At which biaxial strain in the (0001) plane does the volume per atom of MgZn2Cd3Te6 (P3m1) reach 31.93 Å³, within 0.08 Å³? This section answers the question with SevenNet-l3i5+D3(BJ) calculations in SevenNet 0.13.0. Calculations are available only at -2, -1, 0, +1 and +2 %.

The first run, at -2 %, gives 31.52 Å³. It is known that stretching a crystal usually gives it more volume. Given a result that is too low, the search continued with 0 %, which gave 32.34 Å³. From a linear estimate through the last two points, the target lies at about -1.0 %. The next run therefore uses -1 % and gives 31.93 Å³. With this result inside the tolerance, the search is complete.